Using WC in GPAW 26.7.0, we calculate the band gap of 9 crystals that contain yttrium one at a time until one lies within 0.200 eV of 3.598 eV. Structure relaxation was done separately, with PBEsol, before these runs. For guidance we use the mean atomic mass, which is known for all candidates:

```json
[
  {"candidate": "Y2Ti2O7 (Fd-3m)", "mean atomic mass (u)": 35.05},
  {"candidate": "Y3TaO7 (Cmcm)", "mean atomic mass (u)": 50.88},
  {"candidate": "Rb3Y2P3 (R-3m)", "mean atomic mass (u)": 65.89},
  {"candidate": "LuYSi2O7 (C2)", "mean atomic mass (u)": 39.28},
  {"candidate": "KYCu10 (P6/mmm)", "mean atomic mass (u)": 63.62},
  {"candidate": "YHfFe4 (F-43m)", "mean atomic mass (u)": 81.80},
  {"candidate": "Y2AlGaO6 (R-3)", "mean atomic mass (u)": 37.05},
  {"candidate": "LaYScAlO6 (I-4)", "mean atomic mass (u)": 39.57},
  {"candidate": "Y3InN4 (Pm-3m)", "mean atomic mass (u)": 54.70}
]
```

Earlier results for crystals that contain yttrium show that those with a higher mean atomic mass mostly have a smaller band gap. This guides the choice of the next candidate. First we calculate KYCu10: the band gap is 0.000 eV. The result falls short of the target. We pick a crystal with a lower mean atomic mass, Y2AlGaO6 at 37.05 u, and obtain 4.921 eV. The last two results, joined by a straight line, point to a mean atomic mass near 44.19 u. Running LaYScAlO6, whose mean atomic mass of 39.57 u is the nearest among those left, gives 3.520 eV. The search ends with this crystal, which meets the target after three runs.